We searched 11 crystals of three elements for a crystal whose band gap equals 1.0 eV to within 0.2 eV, calculating one candidate at a time with BLYP in Quantum ESPRESSO. All crystal structures had been relaxed with HSE06 before these calculations.

For all candidates, the mean atomic mass had been determined previously. The values are listed below.

```
candidate  structure  mean atomic mass (u)
LaBiO4          C2/c                    69
LiInSe2         R-3m                    70
Na2CO3      P6_3/mmc                    18
Li2CO3      P6_3/mmc                    12
CaPb2O5         C2/c                    67
Sr3SiO          Pnma                    61
Ge2TeSe          R3m                    88
CaSi2O5         C2/c                    22
Co2As2O7        C2/m                    35
LiInO2          R-3m                    38
LiInS2          R-3m                    46
```

The choice was guided by earlier results for crystals of three elements, in which a higher mean atomic mass mostly went with a smaller band gap.

The first candidate was Ge2TeSe, for which the band gap came out as 0.6 eV. Since the value fell short of the target, the next candidate had a lower mean atomic mass. This was LiInSe2 (70 u), which gave 0.9 eV. This matched the target of 1.0 eV within the tolerance, so this crystal was the one being looked for.